# Finding the biaxial strain in the (110) plane that gives Ba3Mo2O7 (I4/mmm) a target volume per atom

The question addressed here is what biaxial strain in the (110) plane gives Ba3Mo2O7 (I4/mmm) a volume per atom of 14.12 Å³, to within 0.03 Å³. Each step is a calculation with vdW-DF-cx, carried out in SIESTA 5.4.2. The available settings are limited to -3, -2, -1 and 0 %.

The first run, at 0 %, gives 14.50 Å³. It is known that stretching a crystal usually gives it more volume. As the value at this point was too high, -1 % was chosen next and returned 14.31 Å³. From a linear estimate the target should lie at roughly -2.0 %. The run is made at -2 %, the closest available setting, and returns 14.13 Å³. This meets the target within the tolerance, and the search finished after three runs.